This memo sets out a search among 13 crystals that contain aluminium for a basal-plane phonon-limited hole mobility at 300 K of 178 cm²/(V s) within 40 cm²/(V s), calculating one candidate at a time with r2SCAN in VASP. Mobilities combine HSE06 bands (VASP) with GGA electron–phonon couplings (Quantum ESPRESSO). Earlier calculations give the following values of band gap for the candidates.

```
candidate         band gap (eV)
Al2CS (I-42d)             2.067
AlIn2P3 (P3m1)            1.692
Al3SbAs2 (I-4m2)          1.488
AlIn2Sb3 (P3m1)           0.549
AlSiP (P3m1)              1.283
AlAs (wurtzite)           2.114
AlGaBP3 (P3m1)            1.282
AlB2AsP2 (I-4m2)          0.905
AlIn2As3 (P3m1)           0.687
Sc2AlInN4 (P3m1)          2.111
AlN (wurtzite)            4.936
Al2InP3 (I-4m2)           1.883
SrAl2C2 (P-3m1)           0.680
```

In crystals that contain aluminium, earlier calculations show the basal-plane phonon-limited hole mobility at 300 K tending to be lower when the band gap is larger. Candidates are chosen with this in mind. The first calculation, for AlIn2As3, yields 541 cm²/(V s). The value exceeds the target. We therefore moved to AlIn2P3, whose band gap is larger at 1.692 eV, and obtained 238 cm²/(V s). The straight line through the two latest results meets the target at a band gap of about 1.891 eV. Among the remaining crystals Al2InP3, with 1.883 eV, is closest, and its result is 179 cm²/(V s). The result lies within tolerance of the target of 178 cm²/(V s), so the search closes with this crystal.